# Screening crystals of three elements for a given formation energy

Which of 13 crystals of three elements has a formation energy of -0.86 eV/atom, within 0.08 eV/atom? The formation energy is calculated with LDA in CP2K, one candidate at a time. Here are the volumes per atom of all candidates, taken from earlier calculations.

```
candidate  structure  volume per atom (Å³)
GaAlN2          Cmmm                11.163
GaMoO4          Cmmm                10.290
In2GeTe4         R3m                28.469
ZnCN2          I-42d                12.531
TiSiTe2         Pmm2                24.037
GaAlN2          P3m1                10.703
In2PN           R-3m                16.120
MgSiN2        Pna2_1                10.484
ScAl3N4        Pm-3m                 8.932
Zr2TlC      P6_3/mmc                17.646
Na4I3F         Pm-3m                27.895
Hg4Te3Se       P-4m2                32.434
VCrO4           Cmcm                10.959
```

Among crystals of three elements, a larger volume per atom has mostly gone with a higher formation energy in earlier results. The search uses this to pick candidates.

The first candidate is GaMoO4, with a formation energy of -2.14 eV/atom.

The result is too low. We move to a crystal with a larger volume per atom, Na4I3F (27.895 Å³), which gives -1.69 eV/atom.

Below the target. Next is Hg4Te3Se, with a volume per atom of 32.434 Å³, which is larger. The calculation gives -0.15 eV/atom.

A straight line through the last two results puts the target at a volume per atom of about 30.341 Å³. Of the crystals left, In2GeTe4 comes nearest, at 28.469 Å³, and gives -0.23 eV/atom.

The runs are finished, with no crystal reaching the target. The search rule and the results collected so far suggest a volume per atom between 27.895 Å³ and 28.469 Å³. Among the candidates not yet tried, none falls between these two values. The best result came from In2GeTe4, at -0.23 eV/atom.